The question for SiGeN2O (Cm) is at which biaxial strain in the (100) plane its mean nearest-neighbour distance reaches 1.6935 Å, within 0.0005 Å. We answer it with PET-MAD-S 1.6+D3(BJ) calculations in UPET. Keep in mind that the calculations can only be done at -2.4, -1.6, -0.8 and 0 %.

Our first run is at 0 %. It comes out at 1.7023 Å. So far the result is too high. We know that stretching a crystal usually moves its atoms apart, so that points to −1.6 % as the next setting. It gives 1.6958 Å.

A straight line through the last two runs reaches the target at about −2.17 %. The nearest available setting is −2.4 %, which gives 1.6932 Å. Good enough: it is inside the tolerance band around 1.6935 Å, so no further runs are needed.